Which of 11 crystals of space group I4/mmm has a Debye temperature of 169.5 K, to within 8.0 K? Each candidate is calculated in turn with MACE-MPA-0 in MACE 0.3.16.

The mean nearest-neighbour distance of each candidate, known from earlier calculations, is listed below.

```
candidate     mean nearest-neighbour distance (Å)
Na5Ag3O4                                    2.217
Y2InTl5                                     3.360
Zr2HfN3                                     2.259
La2CoO4                                     2.144
BaBe2P2                                     2.475
Ta3Nb3Co4Cu2                                2.683
Ca3Ru2O7                                    2.079
Nb2MoCN2                                    2.122
Mn5Fe3                                      2.464
AlCd2Cu5                                    2.589
HfCr2N3                                     2.013
```

Among crystals of space group I4/mmm, a larger mean nearest-neighbour distance has mostly gone with a lower Debye temperature in earlier results. The search uses this to pick the next candidate.

The first candidate is Na5Ag3O4, with a Debye temperature of 320.2 K. This is too high, so a crystal with a larger mean nearest-neighbour distance is tried next: Ta3Nb3Co4Cu2, whose mean nearest-neighbour distance is 2.683 Å. It gives 290.8 K. As the result is too high, the search moves to a larger mean nearest-neighbour distance, choosing Y2InTl5 (3.360 Å). This gives 167.2 K. This crystal is therefore the one that was looked for, and no further candidates need checking.